The task here is to find the pressure that brings the lattice parameter c of ScB2 (P6/mmm) to 3.4645 Å, with a tolerance of 0.0020 Å. The answer comes from calculations with PBEsol using the unnamed plane-wave code. Calculations are available only at the following settings: 0, 1.5, 3 and 6 GPa.

We start at 0 GPa and obtain 3.4844 Å. The value so far is too high. Since pressure usually shortens the lattice parameters, the next setting should lie on the side this indicates, so we try 1.5 GPa. It gives 3.4741 Å. A linear estimate from the last two runs puts the target at about 2.9 GPa. The nearest setting we can use is 3 GPa, and it gives 3.4641 Å. This is within the tolerance of the target, so the search ends here.